## Locating a target elastic constant C33 among crystals of three elements

Which of 11 crystals of three elements has an elastic constant C33 of 332.3 GPa, within 10.0 GPa, was determined by calculating the elastic constant C33 of the candidates one by one with optB88-vdW in CP2K 2026.2.

The mean nearest-neighbour distance of each candidate, as known from earlier calculations, is listed in the following table.

| candidate | structure | mean nearest-neighbour distance (Å) |
|---|---|---|
| ScAgO2 | R-3m | 2.112 |
| CdGeAs2 | I-42d | 2.549 |
| AgAsN2 | I-42d | 1.981 |
| ZnGeP2 | I-42d | 2.378 |
| KLaTe2 | R-3m | 3.329 |
| HfSnSe4 | P-3m1 | 2.726 |
| GeSnN2 | R-3m | 2.344 |
| NbMoN2 | P-6m2 | 2.214 |
| ZnPbSe2 | P3m1 | 2.622 |
| GaInSe2 | R3m | 2.609 |
| LaTlTe2 | R-3m | 3.323 |

Among crystals of three elements, a larger mean nearest-neighbour distance has been found in earlier results to go mostly with a lower elastic constant C33, and the selection was guided accordingly. The calculation for LaTlTe2, chosen as the first candidate, yielded 45.4 GPa. The value being below the target, the next candidate was HfSnSe4, which has a smaller mean nearest-neighbour distance (2.726 Å). It gave 33.0 GPa. The result for HfSnSe4 moved away from the target, contrary to the rule of thumb, which indicates that the mean nearest-neighbour distance is not the only factor. The search was nevertheless continued. A crystal with a smaller mean nearest-neighbour distance was required, since the result was too low. For ScAgO2, with 2.112 Å, the calculation yielded 332.8 GPa. This crystal matches the target of 332.3 GPa within the tolerance and was accordingly taken as the result of the search.